The volume per atom of Eu2CdHg (Heusler) as a function of share of Eu replaced by Lu

The aim is to determine at which share of Eu replaced by Lu the volume per atom of Eu2CdHg (Heusler) reaches 27.1 Å³, within 0.3 Å³. This is addressed with calculations at the MACE-MPA-0 level in MACE. Calculations are available only at 0, 25, 50, 75 and 100 %.

At 75 %, the starting point, the calculation gives 25.7 Å³.

Since the result falls short of the target and the direction of the dependence is not yet known, a further run follows at 50 %. The result there is 27.1 Å³.

With this result inside the tolerance, the search is complete after two runs.